Density of states near the Fermi level of WMoSi4 (Cmmm) as a function of thickness of a film with (010) faces

Task: find the thickness of a film with (010) faces that brings the density of states near the Fermi level of WMoSi4 (Cmmm) to 1.076 states/eV per atom (tolerance 0.040 states/eV per atom). Method: PBEsol, program: SIESTA. The set of settings for which results can be obtained is limited to 3.9, 7.8, 11.7 and 15.6 Å.

First run: 7.8 Å, result 0.475 states/eV per atom. Since the value is below the target and one run gives no direction, the next run is at 11.7 Å. The result is 0.379 states/eV per atom.

The step was in the wrong direction. At 3.9 Å, on the other side, the value is 1.099 states/eV per atom. This meets the target 1.076 states/eV per atom within the tolerance. The search ends, having taken three runs.